Among 12 crystals that contain lead, one with an elastic constant C13 of 84 GPa, within 2 GPa, is sought. The elastic constant C13 is calculated for one candidate after another with MACE-MPA-0 in MACE. For each candidate, the formation energy from earlier calculations is shown in the table.

```json
[
  {"candidate": "Mg3PbS4", "structure": "R3m", "formation energy (eV/atom)": -1.13},
  {"candidate": "InPbSe2", "structure": "P4/mmm", "formation energy (eV/atom)": -0.49},
  {"candidate": "Ge2Sn5Pb3", "structure": "R3m", "formation energy (eV/atom)": 0.17},
  {"candidate": "Ag2SnPbO4", "structure": "P-6m2", "formation energy (eV/atom)": -0.80},
  {"candidate": "Sc2CdPbO6", "structure": "P-6m2", "formation energy (eV/atom)": -2.10},
  {"candidate": "LiAu2Sn2Pb", "structure": "R3m", "formation energy (eV/atom)": -0.26},
  {"candidate": "PtSnPbC", "structure": "P3m1", "formation energy (eV/atom)": 0.49},
  {"candidate": "CdPb2Se3", "structure": "P-3m1", "formation energy (eV/atom)": -0.54},
  {"candidate": "SrAl2PbO6", "structure": "P4/mmm", "formation energy (eV/atom)": -2.37},
  {"candidate": "CuPbTe2", "structure": "P4/mmm", "formation energy (eV/atom)": 0.03},
  {"candidate": "La2SnPbO6", "structure": "R-3", "formation energy (eV/atom)": -2.53},
  {"candidate": "SrMnPbBi", "structure": "I4/mmm", "formation energy (eV/atom)": -0.17}
]
```

It is known from earlier results for crystals that contain lead that the elastic constant C13 is mostly lower when the formation energy is higher. The search is directed accordingly. An elastic constant C13 of 25 GPa is obtained for the first candidate, CuPbTe2. This is too low, so a crystal with a lower formation energy is taken next: SrAl2PbO6, with −2.37 eV/atom. It gives 91 GPa. Linear estimation from the last two results gives a formation energy of about −2.12 eV/atom. The nearest remaining candidate, Sc2CdPbO6 (−2.10 eV/atom), is calculated and gives 84 GPa. This crystal matches the target of 84 GPa, and the search is stopped.